The question is which biaxial strain in the (0001) plane gives WMoSe4 (P-3m1) a minimum direct gap of 2.094 eV, to within 0.020 eV, and it is answered by HSE06@PBE calculations in GPAW. The crystal structures had been relaxed beforehand with a different method, rev-vdW-DF2. Calculations are available only at -1.5, 0, +1.5 and +3 %, so the answer has to be chosen from among these settings.

The search opens with a run at 0 %, which gives 1.916 eV. Since the result is too low and a single point gives no direction, a second run at -1.5 % is needed. It yields 2.094 eV. This meets the target of 2.094 eV within the tolerance, which ends the search.